We ask at which biaxial strain in the (001) plane the in-plane stress of GaInCu2Se4 (I-4) reaches 0.807 GPa, within 0.200 GPa. We answer this with PET-OMat-S calculations in UPET 0.3.1. Calculations are available only at -2.4, -1.2, +1.2 and +2.4 %.

We start at +2.4 %. This gives 1.418 GPa. The current result is too high. It is known that more stretching needs more tensile stress. This points to -1.2 %, which yields -0.783 GPa. We draw a straight line through the last two results. It reaches the target at about +1.4 %. At +1.2 %, the nearest option, we obtain 0.725 GPa. With this result inside the tolerance, the search stops.